The minimum direct gap of crystals that contain indium and a search for a chosen value

The task is to pick, from 12 crystals that contain indium, one with a minimum direct gap of 2.694 eV, allowing 0.200 eV either way. The minimum direct gap of each candidate is calculated with HSE03 in the unnamed plane-wave code, one at a time. Before these calculations, the structures had been relaxed with another method, r2SCAN. We do not need to calculate the mean atomic mass, because it is already known for all candidates, and the table lists it.

| candidate | structure | mean atomic mass (u) |
|---|---|---|
| Zn3AlInO6 | R3m | 39.4 |
| Zn3GaInO6 | R3m | 43.3 |
| AlIn3N4 | Pm | 53.4 |
| Sc4InN5 | I4/mmm | 36.5 |
| In5Sb2AsP2 | Cm | 95.4 |
| Al2Ga3InSb6 | Cm | 92.4 |
| Sc2AlInO6 | R3 | 32.8 |
| LuInSi2O7 | C2 | 41.6 |
| AlGa2In3Sb6 | Cm | 103.5 |
| Y3In2N5 | Immm | 56.6 |
| LiInTe2 | P3m1 | 94.2 |
| InB3Sb2P2 | R3m | 56.6 |

A useful guide here comes from earlier results for crystals that contain indium. In these, a higher mean atomic mass is mostly found together with a smaller minimum direct gap, and we chose candidates accordingly. The calculation for Y3In2N5, the first candidate, gives 1.624 eV. Since we are below the target, we look for a lower mean atomic mass. For Zn3AlInO6 it is 39.4 u, and the result is 2.877 eV. This crystal fulfils the target of 2.694 eV. It is the one we were looking for, found after two runs.